## Finding the biaxial strain in the (0001) plane that gives AlF3 (R-3c) the wanted band gap

To find the biaxial strain in the (0001) plane that brings the band gap of AlF3 (R-3c) to 7.51 eV, within a tolerance of 0.02 eV, a sequence of PBEsol+D3 calculations was run with GPAW 26.7.0. The crystal structures used here had previously been relaxed with PBEsol. Calculations are available only at -3, -1.5, 0, +1.5 and +3 %, so the answer has to be drawn from these settings.

Starting at 0 %, one obtains 7.68 eV.

Being too high, the value calls for a second run to find the direction, and at +3 % this yields 7.47 eV.

The target lies between the results at 0 % and +3 %, so the next run is made at +1.5 %, in between, and gives 7.58 eV.

The search ended without a suitable setting. The target of 7.51 eV lies between the results for +1.5 % and +3 %, which are neighbours among the available settings, but neither falls within the tolerance. The closer of the two is +3 %, with 7.47 eV, and a straight line between the two results reaches the target at about +2.5 %.